Goal: a Fermi velocity of 5.7 ×10⁵ m/s, within 0.1 ×10⁵ m/s, among 15 crystals that contain tellurium. Method PBE, program CP2K 2026.2, one crystal per run.

Mean nearest-neighbour distance for each candidate, from earlier calculations:

```
candidate  structure  mean nearest-neighbour distance (Å)
Mn2TeS          R-3m                                 2.67
Ta2GeTe         Imm2                                 2.69
Pd2TeSe        P-6m2                                 2.76
HgPbTe2         R-3m                                 3.15
CuSnTeSe         R3m                                 2.80
NiPtTe2        P-3m1                                 2.73
YCuTeO          P3m1                                 2.25
RhTe2      CdI2 type                                 2.70
IrTe2      CdI2 type                                 2.70
Zn2TeSe         Amm2                                 2.57
PtTe2      CdI2 type                                 2.74
Hg2TeSe         Amm2                                 2.82
YAuTe2           R3m                                 2.86
MnCrTe2       P4/mmm                                 2.90
NbTeF2        P4/mmm                                 2.23
```

Guide for the search: in earlier results for crystals that contain tellurium, Fermi velocity mostly rises with mean nearest-neighbour distance, a larger mean nearest-neighbour distance going with a higher Fermi velocity.

Began with RhTe2, which gives 5.5 ×10⁵ m/s. Below target, so larger mean nearest-neighbour distance next: NiPtTe2, mean nearest-neighbour distance 2.73 Å, gives 5.0 ×10⁵ m/s. NiPtTe2 moved the result away from the target, against the rule of thumb. Mean nearest-neighbour distance does not decide alone. Search continues. To bring the result up, Hg2TeSe is calculated next, with a larger mean nearest-neighbour distance of 2.82 Å. It gives 5.7 ×10⁵ m/s. This crystal fits. No further candidates checked.